Question: at which pressure does the mean nearest-neighbour distance of Na3ScAs2 (Cmmm) reach 2.713 Å, within 0.008 Å? The answer is obtained from PBEsol calculations in the unnamed plane-wave code. Calculations are available only at 0, 2, 4 and 8 GPa.

Starting at 0 GPa, the value obtained is 2.764 Å.
It is known that pressure usually brings the atoms closer together. As the value so far is too high, the search continued with 2 GPa. The result was 2.710 Å.
This is within the tolerance of the target, and the search ends.